Target defect formation energy in strontium vacancies: a candidate search

For 14 strontium vacancies, the aim is to find one with a defect formation energy of 8.263 eV (tolerance 0.400 eV). The defect formation energy was obtained one candidate at a time, using PBE in Quantum ESPRESSO. For each candidate, outward shift of the neighbours is already known from earlier calculations and is listed here:

```
candidate   crystal structure                                                                defect  mean outward shift of neighbours (Å)
SrO                 rock salt                                          Sr vacancy, cell of 31 atoms                                   0.2
Sr2Ta2O7                Fd-3m                                          Sr vacancy, cell of 43 atoms                                   0.1
SrAl4                  I4/mmm                                          Sr vacancy, cell of 24 atoms                                   0.0
SrTiO3       cubic perovskite                                          Sr vacancy, cell of 39 atoms                                   0.1
SrPtSi                  P2_13                                          Sr vacancy, cell of 23 atoms                                   0.0
SrI2                 fluorite                                          Sr vacancy, cell of 23 atoms                                   0.1
Sr3Ti2NbO9             P4/mmm                            Sr vacancy (site 2 of 2), cell of 29 atoms                                   0.1
Sr3Mg2Zr3               P-4m2                           Sr vacancy (14-fold site), cell of 31 atoms                                   0.0
Sr2Co2O5               P4/mmm                                          Sr vacancy, cell of 35 atoms                                   0.1
CsSrCl3                  Cmcm                                          Sr vacancy, cell of 29 atoms                                   0.5
BaSr2P2O8                R-3m                                          Sr vacancy, cell of 25 atoms                                   0.1
SrCu5                  P6/mmm  Sr vacancy, +3% biaxial strain in the (0001) plane, cell of 35 atoms                                   0.0
SrPd2             cubic Laves                                          Sr vacancy, cell of 23 atoms                                  -0.1
BaSrF4                   R-3m                                          Sr vacancy, cell of 23 atoms                                   0.3
```

The choice was guided by a trend seen in earlier results for strontium vacancies: a larger outward shift of the neighbours mostly comes with a higher defect formation energy.

1. For the Sr vacancy in CsSrCl3, taken as the first candidate, 9.473 eV is obtained.
2. As the result is above the target, the Sr vacancy in BaSrF4 was chosen next for its smaller outward shift of the neighbours (0.3 Å). This gives 13.363 eV.
3. With the Sr vacancy in BaSrF4, the value moved away from the target, which the rule of thumb did not predict. Outward shift of the neighbours therefore does not account for everything, and more candidates are tried. To bring the result down, the Sr vacancy in SrTiO3 was tried, having a smaller outward shift of the neighbours of 0.1 Å. It gives 8.315 eV.

The result lies within tolerance, so this is the crystal being searched for.